# Search over the pressure for a target mean nearest-neighbour distance of MnAu2 (I4/mmm)

Calculations with CHGNet 0.3.0 in the chgnet package were used to establish the pressure at which MnAu2 (I4/mmm) attained a mean nearest-neighbour distance of 2.764 Å, with a tolerance of 0.006 Å. The grid of settings comprised 0, 5, 10 and 15 GPa only.

The first run, at 0 GPa, gave 2.808 Å. The value obtained so far was too high. Since pressure usually brings the atoms closer together, the next run used 10 GPa, which gave 2.728 Å.

The straight line through the previous two runs crossed the target at about 5.5 GPa. At 5 GPa, the setting nearest to this, the value was 2.763 Å. This was within the tolerance, and the search ended.